Question: which of 10 crystals that contain germanium has a density of 13.21 g/cm³, within 0.20 g/cm³? The density is calculated with PBE in VASP, one candidate at a time.

The table lists the mean atomic mass of all candidates, known beforehand.

| candidate | mean atomic mass (u) |
|---|---|
| Tb2GeO (I-4m2) | 101.62 |
| Ge3Sn2 (P6_3/mmc) | 91.06 |
| VGe3 (Cu3Au type) | 67.21 |
| PtGe (P2_12_12_1) | 133.86 |
| Li2Ge4N (P4/mmm) | 45.49 |
| Ge2Sn (C2/m) | 87.99 |
| YTiGeAs3 (Cmmm) | 72.36 |
| GeBr5 (P-62m) | 78.69 |
| Li4TmGe (P1) | 44.89 |
| GeSn2N2 (I4/mmm) | 67.61 |

Trend for crystals that contain germanium: higher mean atomic mass, mostly higher density. Used to guide the search. Li4TmGe is calculated first. It gives 3.79 g/cm³. Too low. Next is a crystal with a higher mean atomic mass, PtGe at 133.86 u. Result: 13.18 g/cm³. This is the one that was looked for, with the target of 13.21 g/cm³ met.